The task: find, among 10 films that contain nitrogen, a crystal whose ionisation energy equals 3.9 eV to within 0.1 eV. HSE06 calculations in VASP 6.6.1 handle one candidate at a time. All structures were relaxed with PBEsol before these calculations.

Earlier calculations supply the band gap for all candidates. We list them in the table below.

| candidate | crystal structure | film | band gap (eV) |
|---|---|---|---|
| GaN(110) | – | 8 Å, Ga at the surface | 0.242 |
| ZnSnN2(11-20) | P3m1 | 6.8 Å | 0.781 |
| Ba3GaN3(0001) | – | 8 Å, Ga at the surface | 1.379 |
| CdCN2(110) | I-42d | 6.9 Å | 3.819 |
| Sc2Ga3N5(110) | – | 8 Å, Sc at the surface | 1.544 |
| YAlN2(11-20) | R-3m | 6.4 Å | 2.279 |
| ScGaN2(11-20) | P3m1 | 5.0 Å | 2.612 |
| Ga2PN(100) | Pmn2_1 | 7.0 Å | 2.951 |
| ZrNF(110) | half-Heusler | 7.3 Å | 4.441 |
| Al3P2N(11-20) | P3m1 | 7.2 Å | 2.332 |

To choose candidates, we use a trend from earlier results: among films that contain nitrogen, a larger band gap mostly comes with a higher ionisation energy.

First we compute ScGaN2(11-20) and find an ionisation energy of 5.1 eV. Too high, so we turn to a smaller band gap and pick Ba3GaN3(0001) (1.379 eV). The result is 3.4 eV. A linear estimate from the last two results suggests a band gap of roughly 1.742 eV. The closest remaining candidate is Sc2Ga3N5(110) (1.544 eV), which yields 3.4 eV. That is too low, so we take a crystal with a larger band gap: YAlN2(11-20), with 2.279 eV. It gives 3.9 eV. That matches the target 3.9 eV within the tolerance, and the search stops at this crystal after four runs.